Target elastic constant C11 358.92 GPa, tolerance 8.00 GPa, among 11 crystals that contain oxygen. Calculations one candidate at a time, LDA in VASP. Known formation energy per candidate, taken from previous calculations:

```
candidate           formation energy (eV/atom)
Ca2ZrTiS2O4 (I4mm)                      −3.071
SrMgO2 (R-3m)                           −2.929
SrNbTeO2 (P4/mmm)                       −1.967
Cs4WTeO6 (P3)                           −1.881
InCuO2 (P6_3/mmc)                       −1.400
BaHf2PbO6 (P4/mmm)                      −3.344
Zn4TeO7 (F-43m)                         −1.534
SnPbBi2O6 (R3)                          −1.577
ScTaSi2O8 (I-4m2)                       −3.377
LaCuO2 (R-3m)                           −2.563
BaSrZr2O6 (Fm-3m)                       −3.673
```

Among crystals that contain oxygen, those with a higher formation energy have mostly had a lower elastic constant C11 in earlier results. The choice follows this trend.

First candidate: LaCuO2, with an elastic constant C11 of 176.69 GPa.

A lower formation energy should raise the result. Candidate BaSrZr2O6 (−3.673 eV/atom) gives 359.49 GPa.

That matches the target within tolerance. The search ends with this crystal.